There are 9 films with (11-20) faces to choose from, and the goal is an electron affinity of 5.20 eV within 0.04 eV. Candidates are calculated in turn with LDA in CP2K. All geometries come from an earlier relaxation with HSE06. Earlier calculations give the band gap for every candidate, listed below.

| candidate | crystal structure | film | band gap (eV) |
|---|---|---|---|
| SnPb3O6(11-20) | R-3 | 11.9 Å | 0.885 |
| Y2ZnNiO6(11-20) | R-3 | 5.4 Å | 0.388 |
| Al2Ga3SbP4(11-20) | R3m | 5.9 Å | 0.181 |
| MgTe(11-20) | NiAs type | 6.3 Å | 0.544 |
| Zn2Cd3Te3S2(11-20) | R3m | 8.5 Å | 1.461 |
| InBiO3(11-20) | R3c | 11.7 Å | 2.350 |
| ZrZnN2(11-20) | P3m1 | 9.8 Å | 2.167 |
| Ga4InP5(11-20) | R3m | 7.8 Å | 1.208 |
| Zn3HgS4(11-20) | P3m1 | 7.7 Å | 1.812 |

The choice follows a trend seen in earlier results for films with (11-20) faces: those with a larger band gap mostly have a smaller electron affinity.

For InBiO3(11-20), the first candidate, the result is 4.11 eV. That is too low, so the next pick has a smaller band gap: Zn2Cd3Te3S2(11-20), with 1.461 eV. It gives 4.13 eV. The last result lies below the target. Going to a smaller band gap, the choice is MgTe(11-20) with 0.544 eV, giving 5.22 eV. The calculation for MgTe(11-20) gives 5.22 eV, which meets the target of 5.20 eV after three runs.